The mean nearest-neighbour distance of Al4C3 (R-3m) is to be brought to 1.9638 Å (tolerance 0.0008 Å) by varying the thickness of a film with (10-11) faces. Each run uses PBE in VASP. Settings that can be run are limited to 5.8, 8.7, 11.5 and 14.4 Å.

At 5.8 Å the first run gives 1.9375 Å. The starting setting was the end of the available range, and its value was too low. The search can move in one direction only. Next: 8.7 Å, giving 1.9570 Å.

Right direction, too short a step. Run at 11.5 Å: 1.9635 Å. The target was 1.9638 Å, and this result is within tolerance. Done.